To find the strain along [001] under uniaxial stress at which Sc2AlN3 (I4/mmm) has a longitudinal speed of sound of 10.193 km/s (within 0.020 km/s), I did a series of PBEsol runs with Quantum ESPRESSO 7.5. The set-up only allows runs at 0, +1.5, +3 and +4.5 %, so I can't check any intermediate values.

The first run, at +4.5 %, gave 9.765 km/s.
The opening run took the setting at one limit of the range and fell short. Every remaining candidate therefore lay on one side, and +1.5 % came next, giving 10.076 km/s.
A linear estimate from the last two points puts the target at roughly +0.4 %, so the next run was at 0 %, the closest available setting, giving 10.180 km/s.
That falls within the tolerance, so no further runs were needed.